One candidate at a time, PBEsol calculations in VASP give the density of 9 crystals of space group C2/m that contain oxygen, until one reaches 6.343 g/cm³ within 0.100 g/cm³.

Each candidate's mean atomic mass is available in advance and appears in the table below.

<table>
<tr><th>candidate</th><th>mean atomic mass (u)</th></tr>
<tr><td>GaIn2Cu3O6</td><td>49</td></tr>
<tr><td>Ru3PbO8</td><td>53</td></tr>
<tr><td>HfSn3O8</td><td>55</td></tr>
<tr><td>Ga4SnO8</td><td>40</td></tr>
<tr><td>WSn2O5</td><td>63</td></tr>
<tr><td>Mg2As2O7</td><td>28</td></tr>
<tr><td>Sc2InCu3O6</td><td>41</td></tr>
<tr><td>Ti3SiO8</td><td>25</td></tr>
<tr><td>LuYO3</td><td>62</td></tr>
</table>

In crystals of space group C2/m that contain oxygen, the density is mostly higher when the mean atomic mass is higher, as earlier results show. The search uses this trend to pick candidates.

1. The search starts with Ru3PbO8, which gives 7.816 g/cm³.
2. Too high. The next candidate, Sc2InCu3O6, has a lower mean atomic mass of 41 u and gives 5.230 g/cm³.
3. Drawing a straight line through the last two results places the target near a mean atomic mass of 46 u. Next is GaIn2Cu3O6 (49 u), which gives 6.370 g/cm³.

This crystal is the one that was looked for, and the search ends after three runs.